# Finding the biaxial strain in the (0001) plane at which MoTeS (R3m) reaches a target mean nearest-neighbour distance

To locate the biaxial strain in the (0001) plane at which MoTeS (R3m) attains a mean nearest-neighbour distance of 2.5335 Å within 0.0010 Å, we performed PBE+D3(BJ) calculations in VASP at several settings. Runs are available at 0, +1.2, +2.4 and +3.6 % and at no other setting.

Starting at +1.2 %, we obtain 2.5239 Å. As the current result is too low and stretching a crystal usually moves its atoms apart, the search continues on the side this indicates, with +3.6 %. That run gives 2.5424 Å. From a straight line through the last two points, the target should lie at about +2.4 %. The closest setting that can be used is +2.4 %, which yields 2.5329 Å. Since this falls inside the tolerance, the search ends, after three runs in total.

The following table gives every run of the procedure in the sequence in which it was performed.

| strain (%) | mean nearest-neighbour distance (Å) |
|---|---|
| 1.2 | 2.5239 |
| 3.6 | 2.5424 |
| 2.4 | 2.5329 |